This search covers 11 crystals that contain yttrium. The target is a band gap of 4.1 eV, within 0.1 eV. PBE calculations in CP2K are run for one candidate at a time.

For each candidate, the formation energy is already available from earlier calculations. These values are collected in the following table.

```
candidate  structure  formation energy (eV/atom)
LaYO3          P-3m1                      −3.390
La2YScO6      P4/mmm                      −3.124
YSc2AlN4        Cmme                      −1.518
Y2TaNbO8          C2                      −3.243
La2YScO6        P3m1                      −3.307
LaYGa2O6       P-3m1                      −2.596
CsYCr2O6      P4/mmm                      −2.111
LuYTa2O8          C2                      −3.295
YTi2NbO8         I-4                      −3.008
YN          P6_3/mmc                      −1.696
LuYAl6O12         P1                      −3.012
```

The choice of candidates follows a trend seen in earlier results for crystals that contain yttrium. In these, a higher formation energy usually comes with a smaller band gap. The first candidate is La2YScO6 (P4/mmm). Its band gap comes out as 1.8 eV. This is too low. A crystal with a lower formation energy is next: LaYO3, with −3.390 eV/atom. It gives 4.0 eV. This is the crystal that was looked for. No further candidates need to be checked.